**Finding the pressure at which LaInN2 (P4/mmm) reaches a target density**

To determine at which pressure the density of LaInN2 (P4/mmm) comes to 7.456 g/cm³ (within 0.030 g/cm³), we performed a series of r2SCAN calculations with VASP. Runs can be carried out only at 0, 3, 6 and 12 GPa, with no intermediate settings.

The search starts at 6 GPa with a result of 7.610 g/cm³. It is known that pressure raises the density. As the value reached so far is too high, the search moves to the side this points to, where 0 GPa gives 7.304 g/cm³. A straight line through the last two runs reaches the target at about 3.0 GPa. The nearest available setting is 3 GPa, which gives 7.462 g/cm³. This value is within the tolerance, so the search ends after three runs.